Candidates for a given density among crystals that contain vanadium

Among 13 crystals that contain vanadium, a crystal with a density of 9.7 g/cm³, within 0.2 g/cm³, is sought. Candidates are calculated one after the other with r2SCAN in VASP 6.6.1. Each candidate is listed below with its mean atomic mass, which was known beforehand.

```
candidate        mean atomic mass (u)
TaVC2 (R-3m)                    63.98
VWN (P4/nmm)                    82.93
Nb3VSiC3 (P3m1)                 49.22
ZrV5CN5 (P3m1)                  35.66
ZrHf2VO8 (Cmmm)                 52.26
TaNbVC3 (P-3m1)                 60.14
VWSi2C4 (P3m1)                  42.37
TaVAl2O8 (P2)                   34.49
VC (WC type)                    31.48
TaVWP3 (Cm)                     84.78
TaVN (P4/nmm)                   81.97
TiVGe2 (Immm)                   61.02
V3IrO8 (C2/m)                   39.42
```

Among crystals that contain vanadium, a higher mean atomic mass has mostly been found together with a higher density in earlier results. The choice of the next candidate is guided by this. A first calculation was made for V3IrO8, giving 6.5 g/cm³. Since the result was too low, TaVC2 was chosen next for its higher mean atomic mass of 63.98 u. A value of 10.5 g/cm³ was obtained. According to a straight line through the last two results, a mean atomic mass of about 59.07 u is needed. The nearest remaining candidate, TaNbVC3 (60.14 u), gave 9.5 g/cm³. The target of 9.7 g/cm³ is met by this crystal, so the search is ended here.